## Strain normal to the plane of Ru (hcp) as a function of biaxial strain in the (10-10) plane

At which biaxial strain in the (10-10) plane does the strain normal to the plane of Ru (hcp) reach -0.53 %, within 0.10 %? We answer this with PET-OMAD-S calculations in UPET 0.3.1. The accessible settings are restricted to -1.5, -0.75, +0.75 and +1.5 %.

At -0.75 %, the result is 0.49 %. With the value too high, the next step follows from physics: a crystal that is stretched in a plane usually gets thinner across it. Hence +1.5 %, giving -0.94 %. From a straight line through the last two points, the target lies near +0.85 %. The run at +0.75 %, closest to it, yields -0.47 %. The result lies within tolerance, so the search stops after three runs.